One of 12 films with (11-20) faces is wanted whose surface energy is 1.1 J/m² within 0.1 J/m². The surface energy comes from PET-OMat-S runs in UPET, one crystal per run. Table: mean nearest-neighbour distance of each candidate, from earlier calculations.

\begin{tabular}{lrrr}
\hline
candidate & crystal structure & film & mean nearest-neighbour distance (Å) \\
\hline
TiCrSb2(11-20) & P-3m1 & 6.1 Å & 2.685 \\
TaMoCN(11-20) & P3m1 & 7.3 Å & 2.089 \\
Al3Co(11-20) & R-3m & 8.4 Å & 2.491 \\
Li2ZnSi3(11-20) & P3m1 & 6.1 Å & 2.489 \\
InAlSb2(11-20) & P3m1 & 4.5 Å & 2.696 \\
AlGa2InSb4(11-20) & R3m & 6.6 Å & 2.711 \\
SiGePbC(11-20) & R3m & 5.8 Å & 2.083 \\
NbSiC2(11-20) & R3m & 8.0 Å & 1.914 \\
CrTe(11-20) & NiAs type & 6.2 Å & 2.752 \\
ScAlN2(11-20) & R3m & 6.5 Å & 1.904 \\
InNi3Bi(11-20) & P-6m2 & 8.5 Å & 2.542 \\
CoCu(11-20) & R-3m & 6.2 Å & 2.395 \\
\hline
\end{tabular}

Among films with (11-20) faces, a larger mean nearest-neighbour distance has mostly gone with a lower surface energy in earlier results, and the search uses this.

The first candidate is NbSiC2(11-20), with a surface energy of 1.7 J/m².

The value exceeds the target, so the next candidate has a larger mean nearest-neighbour distance. TaMoCN(11-20), at 2.089 Å, gives 2.2 J/m².

TaMoCN(11-20) gives a result further from the target than its mean nearest-neighbour distance would suggest. The mean nearest-neighbour distance is not all that counts, and the search goes on. Since that is too high, TiCrSb2(11-20), with a larger mean nearest-neighbour distance of 2.685 Å, is next. Result: 1.1 J/m².

The crystal fits the target 1.1 J/m². The search is finished.